Choosing the biaxial strain in the (11-20) plane at which CeTeO (P3m1) attains a required density

This section looks for the biaxial strain in the (11-20) plane at which the density of CeTeO (P3m1) comes to 6.282 g/cm³ (to within 0.010 g/cm³). The calculations use PET-OMat-S in UPET. The choice of settings is limited to -1.6, -0.8, 0, +0.8 and +1.6 %, and no further values can be calculated.

Starting at -0.8 %, we obtain 6.248 g/cm³.

So far the result is too low. Given that stretching a crystal usually lowers its density, the setting on the side indicated is -1.6 %, and it yields 6.310 g/cm³.

No available setting meets the tolerance. The neighbouring settings -1.6 % and -0.8 % give results on either side of 6.282 g/cm³, and the closest is -1.6 %, at 6.310 g/cm³. Interpolating linearly between them, the target would be reached at roughly -1.24 %.